I want the biaxial strain in the (0001) plane at which VC (WC type) has a maximum atomic spin moment of 0.387 μB, to within 0.007 μB. The runs are PBEsol calculations in VASP 6.6.1. I can only run the calculations at -2, -1, 0, +1 and +2 %.

Run 1, at 0 %, gives 0.474 μB.
That is too high, and one run does not tell me which way to move, so I try +1 % next. It gives 0.501 μB.
The last step went the wrong way. At −1 %, on the opposite side, I get 0.433 μB.
A straight line through the last two runs reaches the target at about −2.4 %. The nearest available setting is −2 %, which gives 0.383 μB.
That is inside the tolerance, and I need no further runs.